From 14 crystals that contain silicon, a crystal with an estimated Vickers hardness of 27.53 GPa, within 0.70 GPa, is to be found. Candidates are calculated singly with PET-OMAD-S in UPET 0.3.1. For each candidate, the formation energy from previous calculations is shown in the table below.

```
candidate	structure	formation energy (eV/atom)
Si4Ge3Sn2C3	P3m1	0.399
SiGe2	C2/m	0.008
Si5Ge	I-4m2	0.005
SiGe	P3m1	0.012
Si22GeSn	P1	0.023
Si2Ge3Sn	P3m1	0.073
SiSn	P3m1	0.141
Si7Ge3	Imm2	0.007
Si11Ge	Pmm2	0.002
Si2Ge3Sn	Imm2	0.039
SiGe11	P3m1	0.009
Si5CN8	F-43m	-0.731
Si7Sn3	I-4m2	0.106
Si5SnC6	Cm	-0.021
```

For crystals that contain silicon, earlier calculations indicate that the estimated Vickers hardness is mostly lower where the formation energy is higher. Candidates are selected with this in mind.

An estimated Vickers hardness of 4.18 GPa is obtained for SiSn, the first candidate.

This is too low, so a crystal with a lower formation energy is taken next: Si5CN8, with −0.731 eV/atom. It gives 27.05 GPa.

With two runs made in total, this crystal is identified as the one sought.